I search for the pressure that gives KLiNb2O6 (R32) a minimum direct gap of 2.04 eV, within 0.01 eV. The runs use PBEsol in Quantum ESPRESSO. I can run the calculations at 0, 3, 6 and 12 GPa and at no other settings.

I start at 0 GPa and get 1.97 eV.

A value below the target came from the very first run, which used an extreme setting. Only the settings on the opposite side are left, and 3 GPa is tried next, giving 2.04 eV. This meets the target 2.04 eV within the tolerance, so no further runs are needed.